## Finding the thickness of a film with (100) faces that gives GeO2 (rutile) the wanted ionisation energy

To find out at which thickness of a film with (100) faces the ionisation energy of GeO2 (rutile) equals 8.803 eV within 0.010 eV, a series of r2SCAN runs was made in VASP. We only have calculations at 4.4, 6.6, 8.9 and 11.1 Å, so those are the settings to choose from.

We start at 8.9 Å, which gives 8.864 eV. This is too high. A single run can't tell us which way to move, so the next run is at 11.1 Å, giving 8.805 eV. That counts as a match for the target, and the search ends here after two runs.